We search for the biaxial strain in the (110) plane that brings the maximum zone-centre phonon frequency without LO shift of BAs (zinc blende) to 723.56 cm⁻¹ within 2.00 cm⁻¹, using GFN1-xTB in tblite. Runs are available at -1, 0, +1 and +2 % and at no other setting.

We start at 0 % and obtain 702.89 cm⁻¹.
Too low so far. Lacking a direction from a single run, we calculate at +2 % and obtain 686.44 cm⁻¹.
The last change takes the value away from the target, so we calculate at -1 %, on the other side, and get 724.56 cm⁻¹.
This is within the tolerance, so the search ends.
An interpolation between the runs places exactly 723.56 cm⁻¹ at about -0.95 %.